## Searching crystals of space group R-3m for a target mean nearest-neighbour distance

The task is to find which of 12 crystals of space group R-3m has a mean nearest-neighbour distance of 2.19 Å, within 0.03 Å. The mean nearest-neighbour distance is calculated for one candidate at a time, with PBEsol in VASP. Each candidate's mean atomic mass is given in the following table.

| candidate | mean atomic mass (u) |
|---|---|
| InSbS2 | 75.17 |
| Ti2Mn3NiO8 | 31.95 |
| TiNbAl3Co3 | 49.81 |
| TiSnO4 | 38.43 |
| Sc3Al2N5 | 25.89 |
| Sc4Te3 | 80.37 |
| Al2HgSe2 | 82.50 |
| MgAg | 66.09 |
| Sc4AlN5 | 27.68 |
| AgRu | 104.47 |
| Cu5Pt | 85.47 |
| Zr5C2N3 | 52.22 |

The candidates are crystals of space group R-3m. For such crystals of space group R-3m, earlier results link a higher mean atomic mass with a larger mean nearest-neighbour distance in most cases. The choice relies on this link.

First candidate: Cu5Pt. The calculation gives 2.37 Å.

The result is too high. Next comes InSbS2, with a lower mean atomic mass of 75.17 u. Its value is 2.83 Å.

For InSbS2, the value went the wrong way. The rule of thumb failed here. The mean atomic mass alone does not decide. The search continues. To bring the value down, we move to Sc3Al2N5, whose mean atomic mass of 25.89 u is lower. Its result is 2.14 Å.

A straight line through the last two results puts the target at a mean atomic mass of about 29.46 u. Of the remaining candidates, Sc4AlN5 comes nearest, at 27.68 u. It gives 2.19 Å.

This crystal is the one sought. The search ends.